### Determination of the shear strain between [11-20] and [0001] that gave SbAs (R3m) the wanted minimum optical phonon frequency

Calculations with PBEsol in VASP 6.6.1 were run to find the shear strain between [11-20] and [0001] that brought the minimum optical phonon frequency of SbAs (R3m) to 110 cm⁻¹ within 1 cm⁻¹. No runs could be made outside the settings 0, +1.5, +3 and +4.5 %.

The search started at +4.5 %, which gave 103 cm⁻¹. Since the first run was already at the limit of the range and gave too low a value, the remaining settings all lay in one direction. +3 % was selected next. Result: 108 cm⁻¹.

The change was in the right direction but too small. A run further on, at 0 %, gave 117 cm⁻¹. A run at +1.5 %, between 0 % and +3 %, was made next because the target lay between their results. It gave 113 cm⁻¹. Between the neighbouring settings +1.5 % and +3 % the result crossed 110 cm⁻¹, but no available setting came within the tolerance. The best result was 108 cm⁻¹, from +3 %. A linear estimate placed the crossing near +2.4 %.

A complete log of the runs, in order of execution, follows.

| strain (%) | min. optical phonon at Γ (cm⁻¹) |
|---|---|
| 4.5 | 103 |
| 3 | 108 |
| 0 | 117 |
| 1.5 | 113 |